Using PBE+rVV10L in VASP 6.6.1, we calculate the formation energy of 12 crystals that contain germanium in sequence until one reaches 0.298 eV/atom within 0.040 eV/atom. For each candidate, the volume per atom is known from earlier calculations and is listed below.

| candidate | structure | volume per atom (Å³) |
|---|---|---|
| Si3Ge4Sn | P-43m | 23.69 |
| GeSb2Te2Se2 | R3m | 28.52 |
| Zr3GeO8 | C2/m | 12.13 |
| GeP3 | R-3m | 17.89 |
| Zr3Ge4Sn | P-43m | 29.42 |
| ZnGeAs2 | R3m | 23.38 |
| Si5GeN8 | I-4 | 10.00 |
| Hf2NbWGe8 | Pmmm | 16.92 |
| TiWGe | I4mm | 15.58 |
| CaLi4CdGe2 | R-3m | 17.76 |
| Ni3PdSi2Ge2 | Pm | 13.62 |
| Ge2N2O | Cmc2_1 | 14.00 |

The choice of the next candidate follows a trend seen in earlier results for crystals that contain germanium: a larger volume per atom mostly accompanies a higher formation energy.

The first candidate is Si5GeN8, with a formation energy of -0.917 eV/atom. The value is too low. Next comes GeP3, with a larger volume per atom of 17.89 Å³, giving -0.032 eV/atom. Since the value lies below the target, we choose ZnGeAs2, a crystal with a larger volume per atom (23.38 Å³). It returns -0.075 eV/atom. The rule of thumb fails for ZnGeAs2, whose result moved away from the target. The volume per atom alone does not decide the outcome. To raise the result, the search moves to a larger volume per atom with GeSb2Te2Se2 (28.52 Å³), which gives -0.192 eV/atom. The result for GeSb2Te2Se2 moved away from the target, against the rule of thumb, so volume per atom does not account for everything. Since the value lies below the target, we choose Zr3Ge4Sn, a crystal with a larger volume per atom (29.42 Å³). It returns 0.311 eV/atom. The search concludes with this crystal, which matches the target.